The task: among 11 crystals that contain copper, find one with a Young's modulus of 181.78 GPa, within 5.00 GPa. Each candidate is calculated in turn with PBEsol in the unnamed code.

The volume per atom of every candidate is known from earlier calculations. Here they are.

| candidate | volume per atom (Å³) |
|---|---|
| Al3NiCuRh (Amm2) | 13.00 |
| Cu2HgSiSe4 (I-42m) | 22.04 |
| Al2CuAu (P3m1) | 15.13 |
| Th8Cd3Cu (P422) | 27.34 |
| AlCoCu2 (P4mm) | 11.48 |
| NiCuAg2Sn4 (C2/m) | 19.80 |
| Al5CuO8 (Pmna) | 9.25 |
| Cu3Sn (P6_3/mmc) | 13.83 |
| Ba2CuO2F (R-3m) | 21.05 |
| ZnCuS2 (P-4m2) | 17.97 |
| Al3NiCuRu (Amm2) | 12.98 |

The choice is guided by earlier results. In crystals that contain copper, a larger volume per atom mostly comes with a lower Young's modulus.

The first candidate is Th8Cd3Cu. Its Young's modulus comes out at 76.24 GPa.

This falls short. A smaller volume per atom should help, so ZnCuS2 is tried. Its volume per atom is 17.97 Å³, its result 64.31 GPa.

ZnCuS2 did not follow the trend. Its result lies further from the target. Clearly volume per atom is only part of the picture. The search goes on. Since the last value falls short of the target, a candidate with a smaller volume per atom is chosen. Al5CuO8 (9.25 Å³) gives 253.82 GPa.

By a straight line through the last two points, the target needs a volume per atom near 12.56 Å³. Al3NiCuRu is closest, at 12.98 Å³, and gives 178.94 GPa.

Close enough. This is the crystal with a result near 181.78 GPa, and no more candidates are needed.